Finding the biaxial strain in the (111) plane that gives Na2MoO4 (spinel) a chosen density

At which biaxial strain in the (111) plane does the density of Na2MoO4 (spinel) reach 3.443 g/cm³, within 0.006 g/cm³? Calculations with PBE in SIESTA 5.4.2 answer this. Calculations are available only at -1.5, -0.75, 0, +0.75 and +1.5 %.

The search starts at 0 %, which gives 3.486 g/cm³.

+0.75 % comes next and gives 3.454 g/cm³. It was chosen because the value so far is too high and stretching a crystal usually lowers its density.

The target is still further on, so +1.5 % comes next. It gives 3.425 g/cm³.

The target of 3.443 g/cm³ falls between the results for the adjacent settings +0.75 % and +1.5 %, and neither is within the tolerance. Interpolation gives about +1.03 %. Of the settings available, +0.75 % is closest, with 3.454 g/cm³.

The table below lists all runs in the order in which they were made.

```
strain (%),density (g/cm³)
0,3.486
0.75,3.454
1.5,3.425
```